This search looks for the strain along [0001] under uniaxial stress that brings the volume per atom of Li3Nd2Ag (R-3m) to 22.39 Å³, to within 0.01 Å³, using PBEsol calculations in VASP. Calculations can be performed at 0, +1, +2 and +3 % only.

The search starts at 0 %, where the result is 22.09 Å³.

+1 % is chosen next because the value is too low and stretching a crystal usually gives it more volume. The calculation returns 22.18 Å³.

The last two runs define a straight line that meets the target at about +3.3 %. The nearest possible setting, +3 %, yields 22.41 Å³.

Since the runs at +1 % and +3 % bracket the target, the next run is placed at +2 %. The result is 22.34 Å³.

Between +2 % and +3 % the result passes the target of 22.39 Å³, but both values stay outside the tolerance and no further setting is available. The best result is 22.41 Å³, at +3 %. A straight line through the two results reaches the target at about +2.7 %.

The table below lists all runs described above, in the order in which they were made.

<table>
<tr><th>strain (%)</th><th>volume per atom (Å³)</th></tr>
<tr><td>0</td><td>22.09</td></tr>
<tr><td>1</td><td>22.18</td></tr>
<tr><td>3</td><td>22.41</td></tr>
<tr><td>2</td><td>22.34</td></tr>
</table>